This section determines the biaxial strain in the (0001) plane for which the volume per atom of TaNbC2 (P-6m2) is 13.028 Å³ within 0.030 Å³. All runs use LDA in the unnamed plane-wave code. Runs are available at -0.8, 0, +0.8 and +1.6 % and at no intermediate or further settings.

The run at 0 % is the first and gives 12.673 Å³. Because stretching a crystal usually gives it more volume, a value that is too low indicates which side to search. The next setting was +0.8 %, and the result was 12.845 Å³. A linear estimate based on the last two runs gives +1.65 %. This is rounded to the nearest available setting, +1.6 %, which gives 13.018 Å³. Since this is close enough to 13.028 Å³, the search is complete.